Which crystal should we pick? The candidates are 8 crystals that contain titanium. The goal is a density of states at the Fermi level of 0.551 states/eV per atom, within 0.020 states/eV per atom. We compute the density of states at the Fermi level of each candidate separately, with PBE in the unnamed plane-wave code.

The table below lists the mean nearest-neighbour distance for each candidate. These values come from earlier calculations.

```
candidate   structure  mean nearest-neighbour distance (Å)
TiNb        CsCl type                                 2.83
Ti2CN          P4/mmm                                 2.14
Sc2TiAlO6      P4/mmm                                 1.98
TiGe2            Immm                                 2.77
Ba2TiMnO6      P4/mmm                                 2.14
TiTaMn2O6          R3                                 1.99
La2TiAlSe6     P4/mmm                                 2.67
Zr3TiAl3Ga         Pm                                 2.90
```

Among crystals that contain titanium, a larger mean nearest-neighbour distance mostly goes with a higher density of states at the Fermi level. This guides our choice. Candidate one is TiGe2, with a result of 0.601 states/eV per atom. Since the value exceeds the target, the next candidate should have a smaller mean nearest-neighbour distance. This is La2TiAlSe6, at 2.67 Å, which yields 0.542 states/eV per atom. This crystal meets the target, 0.551 states/eV per atom, and we stop after two runs.